Tuning the density of NbN (WC type) by share of N replaced by C

We look for the share of N replaced by C at which the density of NbN (WC type) reaches 8.085 g/cm³, within 0.030 g/cm³, using OFR2 in VASP. Any run has to use one of 0, 25, 50, 75 and 100 %.

We start at 50 % and obtain 7.935 g/cm³. This lies below the target. A second run at 0 % sets the direction and gives 8.250 g/cm³. Drawing a straight line through the last two points puts the target near 26 %. We run the closest available setting, 25 %, and get 8.104 g/cm³. Since this falls within the tolerance, no further run is needed.